**A search among crystals of four elements for a wanted effective electron mass**

There are 14 crystals of four elements to choose from. The aim is an effective electron mass of 0.59 mₑ, within 0.02 mₑ. Candidates are calculated one after the other with mBJ in VASP 6.6.1. A prior relaxation with PBEsol provided the crystal structures. Earlier calculations give the minimum direct gap for every candidate. The following table lists them.

\begin{tabular}{lr}
\hline
candidate & minimum direct gap (eV) \\
\hline
Mg2SeSO8 (Amm2) & 6.089 \\
Hf2SiGeO8 (P-4m2) & 4.832 \\
ZrSnPb2O6 (P4/mmm) & 3.505 \\
Cs2HgSnTe4 (I-42m) & 1.455 \\
NaAsTeSe (P3m1) & 0.853 \\
Cs2InAgCl6 (Fm-3m) & 2.271 \\
Zn2CdSnO4 (Imm2) & 2.462 \\
TiSnPb2O6 (Imm2) & 2.966 \\
Cd3TeSeS (P3m1) & 1.195 \\
ScGaCu2O4 (P-3m1) & 2.497 \\
Sr2TiPbO6 (I4/m) & 2.645 \\
YSc3InN5 (I4mm) & 1.112 \\
CsRbSn2I6 (P4/mmm) & 0.508 \\
TiSiSn2O8 (I-4m2) & 3.860 \\
\hline
\end{tabular}

Earlier results suggest a rule that holds for crystals of four elements. Where the minimum direct gap is larger, the effective electron mass is mostly larger as well. We follow this rule in choosing candidates.

1. First, Hf2SiGeO8 is calculated. Its effective electron mass is 0.70 mₑ.
2. The value is too high. A smaller minimum direct gap is called for, so TiSiSn2O8 comes next (3.860 eV). The result is 0.60 mₑ.

The result matches the target of 0.59 mₑ. This crystal is the one sought.